At which share of Ba replaced by Sr does the lattice parameter a of Ba2HgBi2 (Ibam) come to 7.33 Å, within 0.01 Å? We find out with PBEsol in VASP. The runs exist for 0, 25, 50, 75 and 100 %, and for no other settings.

The search starts at 50 %, with a result of 7.23 Å. This is below the target. We do not yet know the direction, so a second run at 25 % follows. It yields 7.28 Å. We are closer but not there. So we continue to 0 % and get 7.33 Å. This is close enough. We end the search here.